A target longitudinal speed of sound among crystals that contain iodine

Which of 11 crystals that contain iodine reaches a longitudinal speed of sound of 3.07 km/s, within 0.04 km/s? We answer by computing candidates in turn with AM05 in SIESTA.

For each candidate, the volume per atom is known from previous calculations. These values are shown below.

```
candidate         volume per atom (Å³)
InPbI3 (Cmcm)                     40.0
K2ICl (P4/mmm)                    39.7
CsI (CsCl type)                   48.2
K4H3I (Pm-3m)                     33.2
Cs4IBr3 (Im-3m)                   42.3
KGeI2Br (P4/mmm)                  37.9
K4HI3 (Pm-3m)                     42.4
Cs4I3Br (Im-3m)                   46.4
K4ICl3 (Pm-3m)                    36.3
K4I3Cl (Pm-3m)                    42.8
KI (rock salt)                    45.3
```

Previous results on crystals that contain iodine indicate that the longitudinal speed of sound is mostly lower where the volume per atom is larger. The search relies on this trend.

The first candidate is Cs4IBr3. Its longitudinal speed of sound comes out as 2.35 km/s. The value lies below the target, so we move to a smaller volume per atom. K4ICl3 has 36.3 Å³ and gives 3.28 km/s. The last two results define a straight line. It meets the target at a volume per atom of roughly 37.7 Å³. We take KGeI2Br (37.9 Å³), the nearest candidate left, and obtain 3.09 km/s. This crystal is therefore the one sought, and the search ends.